This section looks among 11 crystals of four elements for one whose maximum zone-centre phonon frequency without LO shift lies within 20.0 cm⁻¹ of 333.5 cm⁻¹. Each candidate was calculated in turn with PET-OMAD-S in UPET.

I list below the volume per atom of the candidates, as known from earlier calculations.

| candidate | volume per atom (Å³) |
|---|---|
| LiPtClO6 (P312) | 10.555 |
| Al2GaSb2P (P3m1) | 25.752 |
| Ga3In4As2P5 (R3m) | 23.897 |
| MgZn2HgO4 (P3m1) | 12.997 |
| MgZnP2C2 (Pmm2) | 16.477 |
| Mg2Hg2Te3Se (Fmm2) | 32.214 |
| Cd6Te2SeS3 (P31m) | 28.252 |
| ZrW2MoN4 (P2/m) | 10.369 |
| Ta2NbMoC2 (P3m1) | 13.283 |
| Mg2CdWTe6 (Fm-3m) | 32.395 |
| Ga2In3As2P3 (Imm2) | 24.253 |

Earlier results show a tendency among crystals of four elements: a larger volume per atom mostly goes with a lower maximum zone-centre phonon frequency without LO shift. This served as a guide for the choice. A first calculation for MgZn2HgO4 gave 588.6 cm⁻¹. The value was too high. Ga3In4As2P5 has a larger volume per atom (23.897 Å³) and gave 351.0 cm⁻¹. This crystal is the one that was sought, and the search ended after two runs.